Target: a density of states near the Fermi level of 0.76 states/eV per atom, within 0.05 states/eV per atom, among 10 crystals of two elements. Candidates are computed one by one using AM05+SOC in VASP. Prior to these runs, each structure was relaxed with r2SCAN. Candidates and their mean atomic mass, known beforehand:

```
candidate            mean atomic mass (u)
GaFe3 (Cu3Au type)                     59
Zr3Ga (Cu3Au type)                     86
GaRu3 (Cu3Au type)                     93
Mn3Ga (Cu3Au type)                     59
Cu2Pt (cubic Laves)                   107
Ni3Sn4 (C2/m)                          93
FeNi3 (Cu3Au type)                     58
CoNi3 (Cu3Au type)                     59
Ni3Pd (Cu3Au type)                     71
HfGe2 (Cmcm)                          108
```

Earlier results show that, for crystals of two elements, the density of states near the Fermi level is mostly lower when the mean atomic mass is higher. This guides which candidate comes next.

We start with GaFe3, which gives 0.50 states/eV per atom. Too low. Next is FeNi3, with the lower mean atomic mass of 58 u, giving 0.76 states/eV per atom. The target, 0.76 states/eV per atom, is met within tolerance, so the search ends with this crystal after two runs.